Picking a crystal by surface energy among films that contain sulfur

Among 14 films that contain sulfur, I looked for one with a surface energy of 0.301 J/m², give or take 0.040 J/m². Each candidate was calculated separately with SevenNet-l3i5 in SevenNet. The table below lists the mean nearest-neighbour distance of each candidate, as known from earlier calculations.

| candidate | crystal structure | film | mean nearest-neighbour distance (Å) |
|---|---|---|---|
| MgCd3Se3S(11-20) | R3m | 8.5 Å | 2.56 |
| SrCa4S5(11-20) | R-3m | 8.1 Å | 2.74 |
| CoSbS(001) | P2_13 | 11.7 Å | 2.34 |
| Na4SeS(101) | P4/mmm | 15.3 Å | 2.88 |
| ZnHgSeS(11-20) | P3m1 | 8.1 Å | 2.43 |
| K4HfCS6(010) | Imm2 | 17.0 Å | 2.39 |
| Hg3TeSeS(11-20) | P3m1 | 4.5 Å | 2.59 |
| SnPb2S3(110) | I4/mmm | 11.9 Å | 2.69 |
| Pb5Se4S(010) | Immm | 12.4 Å | 2.86 |
| Cd5Te2SeS2(11-20) | R3m | 4.3 Å | 2.60 |
| Ti2S2O(11-20) | P-6m2 | 5.0 Å | 2.15 |
| Na3LiS4(11-20) | P-6m2 | 10.8 Å | 2.44 |
| FeAsS(010) | P2_1/c | 8.4 Å | 2.23 |
| BaFe2S3(110) | Cmcm | 13.5 Å | 2.33 |

What helps here is that, in earlier results for films that contain sulfur, a larger mean nearest-neighbour distance has mostly come with a lower surface energy. So the mean nearest-neighbour distance can guide which one to check.

I started with CoSbS(001), which gives 0.579 J/m². Since the result is above the target, I picked a crystal with a larger mean nearest-neighbour distance, MgCd3Se3S(11-20) with 2.56 Å, and got 0.330 J/m². This one meets the target of 0.301 J/m², so the search ends here after two runs.